## Crystals of space group Pmm2 that contain nitrogen screened for a given band gap

Which of 8 crystals of space group Pmm2 that contain nitrogen has a band gap of 3.2 eV, within 0.1 eV? Candidates were calculated one at a time with r2SCAN+rVV10 in VASP 6.6.1. Before these calculations, the structures had been relaxed with rev-vdW-DF2. The candidates, with their mean atomic mass as already known:

```json
[
  {"candidate": "B5Sb3N8", "mean atomic mass (u)": 33},
  {"candidate": "Al3B5N8", "mean atomic mass (u)": 15},
  {"candidate": "AlBN2", "mean atomic mass (u)": 16},
  {"candidate": "AlB3Sb2N2", "mean atomic mass (u)": 41},
  {"candidate": "GaB3As2N2", "mean atomic mass (u)": 35},
  {"candidate": "AlB3As2N2", "mean atomic mass (u)": 30},
  {"candidate": "InB3As2N2", "mean atomic mass (u)": 41},
  {"candidate": "AlB3P2N2", "mean atomic mass (u)": 19}
]
```

Among crystals of space group Pmm2 that contain nitrogen, earlier results had shown that the band gap was mostly smaller where the mean atomic mass was higher. The candidates were picked with this in mind.

The first candidate was B5Sb3N8, with a band gap of 0.0 eV.

Too low, so the search moved to a lower mean atomic mass, choosing Al3B5N8 at 15 u. It gave 3.3 eV.

The crystal sought had been found, after two runs.